To find the crystal among 11 crystals of space group P4/mmm whose elastic constant C13 is 137 GPa, within 5 GPa, the candidates were calculated one by one with UPET at the PET-OMat-S level. Earlier calculations provide the volume per atom of all the candidates, and these values are collected in the following table.

<table>
<tr><th>candidate</th><th>volume per atom (Å³)</th></tr>
<tr><td>La2CdCu</td><td>27.404</td></tr>
<tr><td>ZnHgSeS</td><td>20.760</td></tr>
<tr><td>TaMo2</td><td>16.490</td></tr>
<tr><td>ScAgSe2</td><td>21.527</td></tr>
<tr><td>GaFe6Pt</td><td>12.545</td></tr>
<tr><td>ZrTaCN</td><td>11.678</td></tr>
<tr><td>Mn3Fe13</td><td>11.251</td></tr>
<tr><td>CuIr</td><td>13.362</td></tr>
<tr><td>MnCu3</td><td>12.334</td></tr>
<tr><td>InAlN2</td><td>11.020</td></tr>
<tr><td>MgHgS2</td><td>20.012</td></tr>
</table>

Previous results for crystals of space group P4/mmm reveal a tendency for a larger volume per atom to accompany a lower elastic constant C13, and the candidates were chosen with this in mind. The first candidate is ZrTaCN, whose elastic constant C13 comes out as 124 GPa. This is too low, so the next candidate should have a smaller volume per atom: InAlN2, with a volume per atom of 11.020 Å³, which gives 136 GPa. This is close enough to the target of 137 GPa, so this crystal is the one that was sought, found after two runs.